Finding a crystal with a given band gap among crystals that contain germanium

Which of 10 crystals that contain germanium has a band gap of 2.5 eV, within 0.1 eV? To answer this, the band gap was calculated for one candidate at a time with PBE0@PBE in GPAW. Prior to computing the properties, each structure was relaxed with rVV10.

Below, the candidates are listed together with their mean atomic mass, which is known beforehand.

```
candidate,mean atomic mass (u)
Ge4TeSe2S (Pm),76.02
Ge2SeS (Pmn2_1),64.07
GeSnO2 (P4mm),55.83
Ge7SnO8 (Cm),47.19
Ge3SnTe2Se2 (Pm),93.72
Ge7SnSe8 (Cm),78.68
GeBiSb3S7 (P3m1),72.61
Ge2BrN (Pmn2_1),59.79
Ge3SnSe2S2 (Pm),69.83
Ge7SnS8 (Cm),55.23
```

Since, for crystals that contain germanium, a higher mean atomic mass has mostly been found together with a smaller band gap, this trend served as a guide for the choice.

First in line is GeBiSb3S7, yielding 1.4 eV. Below target. Next is Ge7SnO8, chosen for its lower mean atomic mass (47.19 u), with the result 2.6 eV. For Ge7SnO8, the value of 2.6 eV agrees with 2.5 eV within the tolerance.